**Worked example: which pressure yields the wanted density for Ta2Se5 (Cmmm)**

We want the pressure at which Ta2Se5 (Cmmm) has a density of 6.360 g/cm³. A deviation of up to 0.020 g/cm³ is acceptable. The calculations use SevenNet-l3i5 in SevenNet. Runs are possible only at the settings 0, 0.5, 1, 1.5 and 2 GPa.

At 0 GPa, the calculation gives 6.235 g/cm³. We have a value that is too low. It is known that pressure raises the density. That points the search toward 0.5 GPa. With 0.5 GPa we obtain 6.353 g/cm³. The value matches the target within the tolerance. The search is complete after two runs.